We require the biaxial strain in the (0001) plane that brings the volume per atom of TaNbAl10 (P312) to 16.380 Å³ (tolerance 0.020 Å³). Runs were made with GPAW at the PBE level. For this study, calculations are possible at 0, +0.75, +1.5 and +2.25 % and at no other setting.

A first calculation at +2.25 % yields 16.805 Å³. It is known that stretching a crystal usually gives it more volume. As the present value is too high, the next run uses +1.5 %, which returns 16.655 Å³.

The last two runs, joined by a straight line, point to about +0.12 %. The run at 0 %, the nearest available, gives 16.370 Å³. The value falls within tolerance, which concludes the search after three runs.